The task is to find the biaxial strain in the (001) plane at which the minimum direct gap of Al4As3P (Pmm2) reaches 1.732 eV, within 0.010 eV. This is determined by calculations with r2SCAN in VASP. Settings other than 0, +0.75, +1.5 and +2.25 % cannot be run.

A first calculation at 0 % yields 1.762 eV. Starting from an end setting gave a result that is too high. The search therefore proceeds in the one direction left open, to +1.5 %, where the result is 1.646 eV. Between 0 % and +1.5 % the result crosses the target, so +0.75 % is chosen next, giving 1.729 eV. This is within the tolerance, and the search ends.